The question here is which biaxial strain in the (100) plane brings the mean nearest-neighbour distance of Sr2SnO4 (I4/mmm) to 2.1371 Å within 0.0040 Å. It is answered with rigid-ion Morse calculations in LAMMPS. The choice is limited to -2.4, -1.2, 0, +1.2 and +2.4 %, because runs were possible only at these settings.

Starting at 0 % gives a value of 2.1635 Å. Up to this point the value was too high. It is known that stretching a crystal usually moves its atoms apart, so the search moved to -2.4 % and obtained 2.1269 Å. From a straight line through the last two runs, the target should be reached near -1.7 %. The run at -1.2 %, the nearest available setting, gives 2.1449 Å. No available setting meets the target. The results for -2.4 % and -1.2 % enclose 2.1371 Å, yet both lie outside the tolerance. Of these, -1.2 % comes closest with 2.1449 Å. Interpolating in a straight line gives about -1.7 % for the setting that would match.